Goal: find the strain along [001] under uniaxial stress at which the minimum direct gap of La2LuAlO6 (C2/m) reaches 4.105 eV, within 0.006 eV. We run TPSS calculations in VASP 6.6.1. Before these calculations, another method, r2SCAN, relaxes the crystal structures. The only settings we can calculate are -1.6, -0.8, 0, +0.8 and +1.6 %.

First run at +1.6 %: 3.971 eV. The value from the first run, at an end of the range, is too low. The search therefore continues on the remaining side with 0 %, and the result is 4.063 eV. Drawing a straight line through the last two points puts the target near -0.73 %. At -0.8 %, the nearest option, we obtain 4.090 eV. From the last two runs a straight line gives roughly -1.24 %. We take -1.6 % as the nearest setting. Result: 4.106 eV. That is within the tolerance. The search takes four runs in total.